Calculations with PBEsol, run in VASP 6.6.1, are used to find the biaxial strain in the (001) plane at which PbS (rock salt) has a minimum direct gap of 0.259 eV to within 0.008 eV. The available settings are limited to 0, +1, +2 and +3 %.

At 0 %, the first result is 0.198 eV. Because the opening run sat at an extreme of the range and fell short, the search can move in one direction only. +2 % is next and yields 0.313 eV.

Drawing a straight line through the last two results gives about +1.1 %, so the next run is at +1 %, the nearest setting. It gives 0.261 eV. The result is close enough to the target, and no further runs are needed.

Table of runs, in order of execution:

| strain (%) | minimum direct gap (eV) |
|---|---|
| 0 | 0.198 |
| 2 | 0.313 |
| 1 | 0.261 |